At what share of Cl replaced by Br does the lattice parameter a of Mn2As3P2Cl3 (P31m) reach 6.638 Å within 0.010 Å? Runs with rev-vdW-DF2 in VASP settle this. Calculations are available only at 0, 33.3, 66.7 and 100 %, so the answer must be chosen from these settings.

In the first run, at 33.3 %, the value obtained is 6.695 Å. With the value above the target and no slope available from one run, a second run is made at 66.7 %, giving 6.745 Å. After the step in the wrong direction, the search reverses and continues at 0 % with a result of 6.635 Å. This meets the target of 6.638 Å within the tolerance, and no further runs are needed. By interpolation, a value of precisely 6.638 Å is expected near 1.7 %.